Search for the pressure that brings the minimum direct gap of TiMnO3 (R3c) to 1.480 eV, within 0.007 eV, using r2SCAN calculations in GPAW. Possible settings for the runs: 0, 2.5, 5, 7.5 and 10 GPa only.

Began at 0 GPa and got 1.552 eV. An end setting was used first and its value is too high. Only one side is left to search, and 2.5 GPa comes next, with 1.501 eV. The change was in the right direction but too small. Continued to 7.5 GPa, which gives 1.438 eV. From a linear estimate the target lies at about 4.2 GPa. The run at 5 GPa, as near as is available, gives 1.465 eV. The target of 1.480 eV lies between the results of the neighbouring settings 2.5 GPa and 5 GPa. Both fall outside tolerance, so the search stops here. 5 GPa is the nearer, at 1.465 eV. A straight line between them meets the target at roughly 4.0 GPa.